# Finding a target elastic constant C33 among crystals that contain strontium

Among 12 crystals that contain strontium, we look for one with an elastic constant C33 of 263 GPa, within 10 GPa. We calculate candidates one by one with SevenNet-0 in SevenNet 0.13.0.

The next table collects the formation energy for each candidate, as found in earlier calculations.

```json
[
  {"candidate": "Sr2ZrNbO6", "structure": "P4/mmm", "formation energy (eV/atom)": -2.99},
  {"candidate": "SrPt6B2", "structure": "P6/mmm", "formation energy (eV/atom)": -0.51},
  {"candidate": "Sr2HfNbO6", "structure": "P4/mmm", "formation energy (eV/atom)": -3.07},
  {"candidate": "Sr2TiN2Cl2", "structure": "I4/mmm", "formation energy (eV/atom)": -1.74},
  {"candidate": "Sr4Sb2O", "structure": "I4/mmm", "formation energy (eV/atom)": -1.59},
  {"candidate": "Sr2TiNbO6", "structure": "P4/mmm", "formation energy (eV/atom)": -2.99},
  {"candidate": "Sr2NbAlO6", "structure": "P4/mmm", "formation energy (eV/atom)": -2.93},
  {"candidate": "Sr6SeCN2", "structure": "P4/mmm", "formation energy (eV/atom)": -0.35},
  {"candidate": "Sr2ZrTaO6", "structure": "P4/mmm", "formation energy (eV/atom)": -3.05},
  {"candidate": "Sr4Hf3O10", "structure": "I4/mmm", "formation energy (eV/atom)": -3.33},
  {"candidate": "SrGe2PbO6", "structure": "P4/mmm", "formation energy (eV/atom)": -1.79},
  {"candidate": "Sr4BiSb", "structure": "I4mm", "formation energy (eV/atom)": -0.84}
]
```

Earlier results on crystals that contain strontium point to a trend: where the formation energy is higher, the elastic constant C33 is mostly lower. This trend guides the choice.

1. We begin the search with Sr4BiSb and obtain 54 GPa.
2. The result falls short, so we pick Sr2NbAlO6, whose formation energy is lower at -2.93 eV/atom. We obtain 257 GPa.

With this crystal the search is complete after two runs, since it is the one we are looking for.